We seek, among 10 films with (100) faces that contain oxygen, a crystal whose electron affinity equals 6.34 eV to within 0.10 eV, calculating the electron affinity of each candidate in turn with SIESTA using WC. Structural relaxation preceded the calculations and was performed with PBE.

Previous calculations have established the band gap for each candidate, and the table that follows gathers these results.

| candidate | crystal structure | film | band gap (eV) |
|---|---|---|---|
| VPO4(100) | I-4 | 7.9 Å | 0.37 |
| LaClO(100) | P4/nmm | 8.3 Å | 4.28 |
| LaAlO3(100) | I4/mcm | 8.1 Å | 3.75 |
| Sr2TiSnO6(100) | I4/m | 11.3 Å | 2.59 |
| VMnO4(100) | Pmn2_1 | 8.6 Å | 0.25 |
| Al2O3(100) | C2/m | 11.6 Å | 4.23 |
| SiGeO4(100) | Cmmm | 9.2 Å | 2.17 |
| ZrHfO4(100) | P2_1 | 10.2 Å | 3.42 |
| HfO2(100) | P4_2/nmc | 7.2 Å | 3.66 |
| LaNbSi2O8(100) | I-4m2 | 6.9 Å | 2.41 |

Earlier results for films with (100) faces that contain oxygen point to a common trend: where the band gap is larger, the electron affinity is mostly smaller. This relation guided the choice of candidates.

1. The first calculation, for HfO2(100), returns 2.14 eV.
2. Too low a result leads next to VPO4(100), whose band gap of 0.37 eV is smaller, and the calculation gives 6.30 eV.

The crystal thus satisfies the requirement, and the search concluded after two runs.